How I found the biaxial strain in the (0001) plane for a chosen density in SnGeSiC (P3m1)

I searched for the biaxial strain in the (0001) plane at which the density of SnGeSiC (P3m1) comes to 4.969 g/cm³, with a tolerance of 0.010 g/cm³, running PBE in GPAW. The only settings I can do runs at are 0, +0.8, +1.6 and +2.4 %.

My first run was at 0 %, which gives 5.035 g/cm³.

At this point the value is too high. Since stretching a crystal usually lowers its density, I moved to +1.6 %, which gave 4.902 g/cm³.

Linearly, the last two runs point to about +0.79 %. I used +0.8 %, the nearest available setting, which comes out at 4.968 g/cm³.

That meets the target within the tolerance, after three runs.